Calculations with PBEsol in SIESTA 5.4.2 are used to track down the strain along [110] under uniaxial stress at which the volume per atom of CdS (zinc blende) comes to 24.972 Å³, allowing a margin of 0.010 Å³. Because runs can only be performed at -2, -1, 0, +1 and +2 %, the question comes down to choosing among these settings.

To begin with, a run at 0 % gives 25.046 Å³. It is known that stretching a crystal usually gives it more volume. Since the value found so far is too high, the search shifts accordingly to -2 %, where the result is 24.895 Å³. A linear estimate from the last two runs points to roughly -1.0 %, so the next run uses the nearest available setting, -1 %, and yields 24.976 Å³. The result sits close enough to the target to count as a hit, and the search finishes after three runs.